Which of 12 crystals that contain magnesium has a density of 1.02 g/cm³, within 0.20 g/cm³? The density is calculated with PET-MAD-S 1.6 in UPET 0.3.1, one candidate at a time. The table below gives the known mean atomic mass of every candidate.

```
candidate         structure  mean atomic mass (u)
MgCu2SeS2             I-4m2                  49.1
Mg4Te3S                  Cm                  64.0
MgCdHgTe3              Imm2                 120.0
KMgH3      cubic perovskite                  13.3
MgTe                 P6_422                  76.0
SrMgH4               P4/mmm                  19.3
MgIn3            Cu3Au type                  92.2
SrMg2N2               P-3m1                  32.8
MgCdC2O6                R-3                  25.7
Li2Mg           cubic Laves                  12.7
MgZn3SeS3                Pm                  49.4
Sr2CaMgF8            I4/mmm                  32.6
```

Previous results for crystals that contain magnesium reveal that the mean atomic mass and the density tend to rise together, those with a higher mean atomic mass mostly having a higher density. This helps to narrow the search.

Calculated first, SrMg2N2 has a density of 3.78 g/cm³. Since the value is too high, the next candidate should have a lower mean atomic mass. Li2Mg, with 12.7 u, gives 1.06 g/cm³. With this value close to 1.02 g/cm³, the search has found its crystal after two runs.